At which pressure does KLaZr2Se6 (P4/mmm) have a change in volume per atom of −5.818 %? A deviation of up to 0.300 % is accepted. The search uses r2SCAN calculations run in the unnamed plane-wave code. No runs can be made at settings other than 1.5, 3, 4.5 and 6 GPa.

Run 1: 6 GPa. Result: −7.547 %. The first run used a setting at one end of the range. Its result was too low. Only settings on one side now remain. The next run uses 3 GPa. It gives −4.158 %.

The last two results define a straight line. It meets the target near 4.5 GPa. The next run is at 4.5 GPa, the nearest available setting, and gives −5.930 %. The target of −5.818 % is met within the tolerance. The search stops here.